Finding the strain along [1-100] under uniaxial stress that gives In4Se3S (P3m1) a wanted uniaxial stress

Our aim is to tune the strain along [1-100] under uniaxial stress until the uniaxial stress of In4Se3S (P3m1) equals -0.291 GPa within 0.060 GPa, with every step computed using PBE+D3(BJ) in VASP. A run is possible at each of -1, -0.5, +0.5 and +1 %, and these are the only settings we can use.

We begin at +1 %, where the calculation yields 0.539 GPa. The result up to this point is too high. It is known that more stretching needs more tensile stress, so the setting has to be shifted accordingly, and with -0.5 % the calculation gives -0.280 GPa. With this result inside the tolerance, the search stops, having taken two runs in total.